# Adjustment of biaxial strain in the (010) plane to reach a chosen band gap for Si2GeO6 (C222)

For Si2GeO6 (C222), the biaxial strain in the (010) plane is sought at which the band gap comes to 4.46 eV, with a tolerance of 0.02 eV. Each run uses PBE as implemented in Quantum ESPRESSO. Structural relaxation preceded the calculations and was carried out with PBEsol. The available runs are restricted to the settings 0, +1, +2 and +3 %.

Starting at +2 %, the calculation returns 4.52 eV. The value is too high, but one run alone does not indicate the direction of change, so a second run follows at +3 %, giving 4.42 eV. No setting meets the tolerance. The target of 4.46 eV lies between the results for the neighbouring settings +2 % and +3 %, but neither is close enough. The nearer of the two is +3 %, with 4.42 eV. Linear interpolation between the two results reaches the target at about +2.6 %.